Finding a target mean nearest-neighbour distance among crystals that contain rhenium

This search goes through 15 crystals that contain rhenium, calculating the mean nearest-neighbour distance of each in turn with LDA in VASP 6.6.1, until one reaches 2.4630 Å within 0.0300 Å.

Listed below: the known mean atomic mass of all candidates.

| candidate | structure | mean atomic mass (u) |
|---|---|---|
| ReMo2O9 | P-3m1 | 44 |
| RbKRe4As4 | C2/m | 117 |
| ReMoC2S2 | P2/m | 62 |
| V2AlRe | Heusler | 79 |
| TaRe | Cmmm | 184 |
| ReMoTe2S2 | P-6m2 | 100 |
| VRe | CsCl type | 119 |
| ReMoP2Cl2 | P-6m2 | 69 |
| ReMoSeS3 | P3m1 | 76 |
| NbRe5 | Cmmm | 171 |
| ReWSe2S2 | P-6m2 | 99 |
| ReO3 | ReO3 type | 59 |
| ReMoTe2C2 | P2/m | 94 |
| TiRe | Cmmm | 117 |
| Re3B | Cmcm | 142 |

Among crystals that contain rhenium, earlier results show that a higher mean atomic mass mostly goes with a larger mean nearest-neighbour distance, and the choice follows this. For ReMoC2S2, the first candidate, the mean nearest-neighbour distance is 2.1303 Å. Too low. Turning to a higher mean atomic mass, the next candidate is RbKRe4As4 (117 u), which gives 2.6535 Å. Drawing a straight line through the last two points suggests a mean atomic mass of roughly 97 u, so ReWSe2S2 (99 u) is next. It gives 2.4435 Å. The search ends here, after three runs: this crystal meets the target, 2.4630 Å.